Target: a band gap of 0.944 eV, within 0.090 eV, among 11 crystals that contain silver. Each candidate is calculated separately with mBJ in VASP 6.6.1. The crystal structures were relaxed with r2SCAN beforehand. The mean atomic mass is already known for each candidate:

```
candidate      structure  mean atomic mass (u)
AgHgBiS3              Cc                 102.3
LiAg7O4             R-3m                  68.8
AgAuTe4             P2/c                 135.9
Cu5Ag3O4              C2                  58.8
LiCdAgSiS4           I-4                  47.9
AgGaS2             I-42d                  60.4
Cs2AgBiF6          Fm-3m                  69.7
In2CuAgTe2Se2         C2                 101.8
Ag2SeO4             Fddd                  51.2
KScAg4O4           I-4m2                  58.0
CuAg7O4             R-3m                  73.6
```

For crystals that contain silver, previous results show the band gap is mostly smaller where the mean atomic mass is higher. We use this to pick the next candidate. I started with In2CuAgTe2Se2, which gives a band gap of 0.624 eV. Too low. Going to a lower mean atomic mass, I picked CuAg7O4 (73.6 u), which gives 0.598 eV. With CuAg7O4, the result moved off target despite its mean atomic mass. The search goes on. We continue with LiAg7O4, whose mean atomic mass is lower at 68.8 u, because the last result is too low. This yields 0.887 eV. That is the one. Finished after three runs.